The task is to find, among 14 crystals that contain silicon, one with a formation energy of -1.096 eV/atom within 0.030 eV/atom. Candidates are calculated one by one with PBEsol in SIESTA. The volume per atom of each candidate is known from earlier calculations and is listed below.

```
candidate,structure,volume per atom (Å³)
TiTaSi3Ge,C2,14.489
ZrTi2NbSi4,Pm,15.450
Re3Si,Pm-3n,14.185
Zr3TaSi3Ge,Pmm2,17.405
ZnSiN2,Pna2_1,10.307
NiSi,C2/c,11.096
Ni2RuSi6,P-3m1,13.728
Mg2ZrHfSi2,P-3m1,17.695
HfTiCo2Si2,P2_1/m,13.376
TiWMo2Si8,I-4m2,13.478
MgSiP2,Pna2_1,21.169
Ti3TaSi4,Pmmm,14.559
Mg3Si2GeN6,P31m,11.401
Zr2HfSiO8,I-42m,10.560
```

Earlier results for crystals that contain silicon show that those with a larger volume per atom mostly have a higher formation energy. This guides the choice among the candidates.

The calculation for NiSi comes first and yields -0.420 eV/atom.

The value is too high. With a smaller volume per atom of 10.307 Å³, ZnSiN2 is next and gives -1.083 eV/atom.

This is the crystal that was looked for, and the search stops here.